The question is which biaxial strain in the (001) plane brings the volume per atom of In6SbAs4P (Pm) to 30.587 Å³ within 0.090 Å³. I calculate this with PBE in VASP 6.6.1. Only the settings -2, -1, 0, +1 and +2 % can be calculated here.

I start at +2 %, which gives 31.047 Å³.

The last result was too high. Since stretching a crystal usually gives it more volume, the target lies toward +1 %, and that run gave 30.605 Å³.

That is close enough to the target of 30.587 Å³, and the search ends here.